We want to find the share of Nb replaced by Ta at which Nb4CN (P2_1/m) has a lattice parameter b of 3.0953 Å, to within 0.0010 Å. The calculations use PBEsol in the unnamed plane-wave code. Calculations can be done at 0, 12.5, 62.5, 87.5 and 100 % and at no other settings.

We start at 100 % and get 3.0886 Å.

We started at the edge of the range and landed too low. From here the search can only go one way, so we try 62.5 %. This gives 3.0959 Å.

This lands close enough to 3.0953 Å, and we stop.

If we interpolate between the runs, the value hits 3.0953 Å exactly at roughly 65.6 %.